Which biaxial strain in the (11-20) plane gives ZnTe (wurtzite) a volume per atom of 29.16 Å³? We accept any result within 0.10 Å³. To find out, we run r2SCAN calculations in VASP. Only the following settings can be chosen for a run: -3, -1.5, 0, +1.5 and +3 %.

Let us start with +3 %. The result is 29.76 Å³.
The current value is too high. Here the physics helps, since stretching a crystal usually gives it more volume. The next setting is therefore +1.5 %. It gives 29.16 Å³.
The result is close enough to the target of 29.16 Å³. We can stop the search now.